Which of these 10 films with (10-11) faces has a band gap of 3.334 eV, within 0.100 eV? We find out by running PBE in GPAW on one candidate at a time. The table below collects the mean nearest-neighbour distance of each candidate, as earlier calculations give it.

| candidate | crystal structure | film | mean nearest-neighbour distance (Å) |
|---|---|---|---|
| In(10-11) | R-3m | 8.6 Å | 3.250 |
| TiO2(10-11) | P3_121 | 7.8 Å | 1.821 |
| B6P(10-11) | R-3m | 9.5 Å | 1.756 |
| In2S3(10-11) | R-3c | 5.5 Å | 2.470 |
| Cu(10-11) | hcp | 7.9 Å | 2.537 |
| BaCd2Sb2(10-11) | P-3m1 | 3.7 Å | 2.981 |
| ZnSnO3(10-11) | R-3 | 8.9 Å | 2.004 |
| Bi(10-11) | R-3m | 15.1 Å | 3.115 |
| Te(10-11) | P3_121 | 18.9 Å | 2.858 |
| Al2O3(10-11) | R-3c | 7.9 Å | 1.791 |

If we look at earlier results for films with (10-11) faces, a larger mean nearest-neighbour distance mostly comes with a smaller band gap. We choose the next candidate with that in mind.

Our first calculation, for ZnSnO3(10-11), gives a band gap of 1.268 eV.

The result is below the target, so we go for a smaller mean nearest-neighbour distance. With Al2O3(10-11), at 1.791 Å, we get 3.636 eV.

A straight line through the last two results puts the target at a mean nearest-neighbour distance of about 1.818 Å. Of the crystals left, TiO2(10-11) comes nearest, at 1.821 Å, and gives 3.370 eV.

This crystal fits 3.334 eV, and the search ends here after three runs.